### Screening crystals that contain indium by Young's modulus

Among 8 crystals that contain indium, we look for a Young's modulus of 75 GPa with a tolerance of 3 GPa. The Young's modulus of each candidate is calculated with PBEsol in VASP, one at a time.

The following table gives the formation energy of the candidates, taken from earlier calculations.

\begin{tabular}{lrr}
\hline
candidate & structure & formation energy (eV/atom) \\
\hline
MgGaIn2 & I-4m2 & -0.050 \\
Al2InCuO4 & P-6m2 & -2.203 \\
AlGa2InP4 & P-4m2 & -0.379 \\
Al2InP2N & Imm2 & -0.534 \\
InAuPdSb & P3m1 & -0.339 \\
GaInAs2 & P3m1 & -0.215 \\
InNi & P6/mmm & -0.221 \\
Li3InCo2O6 & C2/m & -1.599 \\
\hline
\end{tabular}

Among crystals that contain indium, a higher formation energy mostly goes with a lower Young's modulus, as earlier results show. We use this to choose among the candidates. The first calculation is for Al2InP2N and gives 126 GPa. Too high. Following the rule of thumb, we pick GaInAs2, with a higher formation energy of -0.215 eV/atom. The result is 79 GPa. This is too high, so the next candidate should have a higher formation energy. We take MgGaIn2, whose formation energy is -0.050 eV/atom. It gives 27 GPa. The search ends here without a match. From the results so far and the rule that guided the search, the wanted crystal should have a formation energy between -0.215 eV/atom and -0.050 eV/atom. None of the untried candidates falls in that range. The closest result was that of GaInAs2, at 79 GPa.